We want to find the pressure that brings the minimum direct gap of BAs (zinc blende) to 4.191 eV, give or take 0.006 eV, using G0W0@PBE in VASP 6.6.1. Before these calculations, all structures had been relaxed with PBEsol. Runs can be done at 0, 3, 6, 9 and 12 GPa, but not at any setting in between or beyond.

The first run, at 12 GPa, gives 4.218 eV. The first run used the setting at one end of the range, and its value came out too high. That leaves only settings on one side, so the next run uses 6 GPa. It gives 4.164 eV. Drawing a straight line through the last two points puts the target near 9.0 GPa, so we run at 9 GPa, the closest setting available, and get 4.192 eV. This result is close enough, so no further runs are needed.